Search of crystals that contain barium for a wanted minimum direct gap

A crystal with a minimum direct gap of 4.6 eV, within 0.1 eV, was sought among 14 crystals that contain barium. The minimum direct gap was calculated for one candidate after another with WC in GPAW 26.7.0. The following table lists the mean atomic mass of each candidate, as already known:

```
candidate         structure  mean atomic mass (u)
BaHgTe2                R-3m                 148.3
Ba2LaTaO6              Pmm2                  69.1
BaTiO3                 Amm2                  46.6
BaSe              CsCl type                 108.2
BaTiF6                 R-3m                  37.4
BaSiF6                 R-3m                  34.9
BaTiO3     cubic perovskite                  46.6
Ba3SeS2               P-3m1                  92.5
Ba3PbO4                Amm2                  85.4
BaSrTi2O6              P4mm                  41.7
BaSrTi2O6             Fm-3m                  41.7
BaO               NiAs type                  76.7
BaZrAl2O6            P4/mmm                  37.9
BaS               rock salt                  84.7
```

For crystals that contain barium, a higher mean atomic mass has been found in earlier results to go mostly with a smaller minimum direct gap. The choice was guided by this.

1. First, BaSrTi2O6 (P4mm) was calculated, with a result of 2.2 eV.
2. To bring the result up, BaSiF6 was taken next, as its mean atomic mass of 34.9 u is lower. It gave 7.7 eV.
3. To bring the result down, BaZrAl2O6 was taken next, as its mean atomic mass of 37.9 u is higher. It gave 2.1 eV.
4. Too low, so the search moved to a lower mean atomic mass, choosing BaTiF6 at 37.4 u. It gave 4.6 eV.

With this value the target of 4.6 eV is reached within the tolerance, and this crystal was taken as the answer after four runs.